# Setting the work function of TiSi2 (Cmcm) through the thickness of a film with (001) faces

The aim here is to find the thickness of a film with (001) faces that gives TiSi2 (Cmcm) a work function of 4.35 eV within 0.01 eV. All calculations were done with r2SCAN in VASP. Before these calculations, I relaxed all structures with LDA. Only 3.5, 5.3, 7.1 and 8.8 Å can be used as settings.

I started at 8.8 Å, which gives 4.59 eV.

First run: an extreme setting, and the value is too high. There is nothing further out in that direction, so the search moves the other way. 7.1 Å gives 4.51 eV.

The change was in the right direction but too small. Going further, to 3.5 Å, gives 4.35 eV.

This falls within the tolerance, which ends the search after three runs.